At which strain along [111] under uniaxial stress does the volume per atom of InSb (zinc blende) come to 34.98 Å³, within 0.02 Å³? This was determined from r2SCAN+rVV10 calculations in VASP. Runs can only be performed at the following settings: -1, -0.5, 0, +0.5 and +1 %.

At 0 %, a value of 34.77 Å³ is obtained.

The value so far is too low. Since stretching a crystal usually gives it more volume, the next run uses +0.5 %, which gives 34.87 Å³.

The linear estimate based on the last two points is about +1.05 %. Since +1 % is the nearest setting that can be used, it was run next and yields 34.98 Å³.

The result is close enough to the target of 34.98 Å³, and three runs were needed in total.